# Biaxial strain in the (001) plane as a route to a target band gap in Ba2ZrTiO6 (Pmm2)

The biaxial strain in the (001) plane is varied until the band gap of Ba2ZrTiO6 (Pmm2) comes to 2.22 eV, within 0.01 eV. The runs use PBE in VASP. Runs can only be done at 0, +1, +2 and +3 %.

The search starts at 0 %. The result is 2.31 eV.

The first run used a setting at one end of the range, and its result was too high. Only settings on one side of it remain. The next run uses +2 % and gives 2.22 eV. This result is close enough to the target, so no further run is needed.